Which of 11 crystals that contain tellurium has a mean nearest-neighbour distance of 2.5231 Å, within 0.0200 Å? To find out, we run rev-vdW-DF2 calculations in VASP, one candidate per run. Each candidate comes with a known mean atomic mass:

| candidate | mean atomic mass (u) |
|---|---|
| Ge4SnTe4S (R3m) | 95.17 |
| WTeSe (Pm) | 130.14 |
| MnTe2 (Pa-3) | 103.38 |
| Ga2TeSe (P-6m2) | 86.50 |
| Bi3SbTe4Se2 (Pm) | 141.70 |
| Sn2Te3S (Cm) | 108.71 |
| Cr2TeBr2O (Pmm2) | 67.90 |
| NbSnTe4 (C2/m) | 120.34 |
| ScSnBiTe4 (R3m) | 126.15 |
| Pt5Te3Se6S (P3m1) | 124.27 |
| Zn4SnTeSe4 (R3m) | 82.37 |

We can lean on earlier results here. For crystals that contain tellurium, a higher mean atomic mass mostly comes with a larger mean nearest-neighbour distance.

Our first calculation is for Pt5Te3Se6S, which comes to 2.5806 Å.

The result exceeds the target, and the search turns to a lower mean atomic mass. The choice is NbSnTe4, at 120.34 u, which yields 2.8386 Å.

Here the rule of thumb fails, since NbSnTe4 ends up further from the target, so something besides the mean atomic mass plays a part. Since the value is too high, the search moves to a lower mean atomic mass. The next candidate is Ga2TeSe, with 86.50 u. It gives 2.5228 Å.

That matches 2.5231 Å, so the search ends here after three runs.